Which of 15 crystals that contain aluminium has a formation energy of −1.75 eV/atom, to within 0.10 eV/atom? We calculate the formation energy one candidate at a time with r2SCAN+rVV10 in the unnamed plane-wave code. Earlier calculations give the mean nearest-neighbour distance for every candidate, as listed here.

| candidate | structure | mean nearest-neighbour distance (Å) |
|---|---|---|
| ScAl2InO6 | P2_1/c | 1.8341 |
| ScAl3Ga4O12 | P1 | 1.8284 |
| Al2Bi2Te3S3 | Pm | 2.6222 |
| AlFe2Mo | Heusler | 2.5111 |
| Al3Ni2 | P-3m1 | 2.4167 |
| AlGaBN3 | P3m1 | 1.7305 |
| ScAlSb2O6 | R3m | 1.9523 |
| ScAlN2 | I-42d | 1.9553 |
| Al8Co | I4/mmm | 2.6576 |
| AlInCu2O4 | P-3m1 | 1.8921 |
| Al3Ru2 | P-3m1 | 2.4908 |
| YScAl3GaN6 | C2 | 2.0526 |
| Ti2AlN | P6_3/mmc | 2.2594 |
| Nb2Al3Cu | P6_3/mmc | 2.6180 |
| LaTa2AlS8 | Cm | 2.3284 |

Earlier work on crystals that contain aluminium shows that their formation energies mostly grow with their mean nearest-neighbour distances, so the mean nearest-neighbour distance of a candidate is a fair guide to its formation energy.

The search begins with Al3Ru2. Its calculated formation energy is −0.46 eV/atom.

We need a lower value, so we choose ScAlN2 with its smaller mean nearest-neighbour distance of 1.9553 Å. It gives −1.70 eV/atom.

This crystal meets the target of −1.75 eV/atom, so the search stops after two runs.